For SiO2 (P4_2/mnm), the strain along [001] under uniaxial stress is sought at which the band gap comes to 5.59 eV within 0.03 eV. The runs use LDA in SIESTA 5.4.2. Calculations are available only at the following settings: -1, 0, +1 and +2 %.

Starting at 0 %, the value comes out as 5.66 eV. The value is too high. With only one run the direction is unknown, so a second run follows at +2 %, giving 5.39 eV. The runs at 0 % and +2 % lie on either side of the target. At +1 %, in between, the value is 5.53 eV. Between the adjacent settings 0 % and +1 % the result passes through 5.59 eV, but neither setting gives a value within the tolerance. The best available choice is +1 %, at 5.53 eV. The target would be reached at about +0.5 % on a straight line between the two results.